Among 10 crystals of space group Immm, I looked for one with a Fermi velocity of 6.36 ×10⁵ m/s, within 0.10 ×10⁵ m/s, calculating one at a time with LDA in FLEUR MaX-R8.1. For the geometries, I used structures relaxed with PBEsol. The table gives the mean atomic mass, known beforehand, for each candidate.

```
candidate  mean atomic mass (u)
NiCu2                     61.93
VNi2                      56.11
Ni2Mo                     71.11
AuPd2                    136.60
Pt2Mo                    162.04
ReW3                     184.43
AlMo3                     78.71
Cu2Pt                    107.39
VCu2                      59.34
TaCu2                    102.68
```

Earlier results for crystals of space group Immm show that those with a higher mean atomic mass mostly have a higher Fermi velocity as well, so I used that to guide the choice.

I started with Pt2Mo, which gave 5.40 ×10⁵ m/s. That is too low, so the next candidate needed a higher mean atomic mass: ReW3, with 184.43 u. It gave 6.27 ×10⁵ m/s. Since this is within the tolerance, this crystal is the answer, found after two runs.